Target: an in-plane stress of 1.4 GPa for TiRuPb2O6 (Pmm2), within 0.3 GPa. The biaxial strain in the (001) plane is varied in PBE runs with the unnamed plane-wave code. Runs are possible only at -1.6, -0.8, +0.8 and +1.6 %.

First run at +1.6 %: 3.0 GPa. Because more stretching needs more tensile stress, a value that is too high points to +0.8 % as the next setting. It gives 1.6 GPa. This is within tolerance of the target, so the search ends.